Searching crystals of space group R32 for a target bulk modulus

Among 13 crystals of space group R32, we look for a bulk modulus of 201 GPa, with a tolerance of 10 GPa. The bulk modulus is calculated with MACE-MPA-0 in MACE 0.3.16, one crystal after another.

The table below lists the volume per atom of each candidate, taken from earlier calculations.

| candidate | volume per atom (Å³) |
|---|---|
| ZrHf2S3 | 17.311 |
| MgSiO3 | 8.928 |
| BaSc2B2O7 | 18.141 |
| GaInS3 | 20.689 |
| Sc5BN6 | 12.633 |
| GaInO3 | 11.550 |
| Sc2TiAlO6 | 11.685 |
| GaInSe3 | 24.319 |
| Ta3C2N | 11.426 |
| GaFeO3 | 10.335 |
| CrMo2N3 | 9.420 |
| LiAgBi2O6 | 13.601 |
| ScInB2O6 | 10.595 |

Among crystals of space group R32, a larger volume per atom has in earlier results mostly gone with a lower bulk modulus, and we use this to pick the next candidate.

First we calculate Sc5BN6 and obtain 155 GPa.

We need a higher value, so we choose ScInB2O6 with its smaller volume per atom of 10.595 Å³. It gives 150 GPa.

The result for ScInB2O6 moved away from the target, against the rule of thumb. So the volume per atom is not all that counts. We continue the search. We need a higher value, so we choose MgSiO3 with its smaller volume per atom of 8.928 Å³. It gives 205 GPa.

This is the crystal we were after, which ends the search after three runs.